The volume per atom of SiGe6Sn5 (P3m1) depends on the biaxial strain in the (11-20) plane, and MS2 runs in VASP are used to find where it reaches 26.3 Å³, within 0.1 Å³. Only the settings -3, -2, -1 and 0 % are supported for runs.

At 0 %, the first run yields 27.4 Å³. -1 % is chosen next because the value is too high and stretching a crystal usually gives it more volume. The calculation returns 27.0 Å³.

The last two runs define a straight line that meets the target at about -2.8 %. The nearest possible setting, -3 %, yields 26.3 Å³. The result matches the target 26.3 Å³ within the tolerance, so no further runs are needed.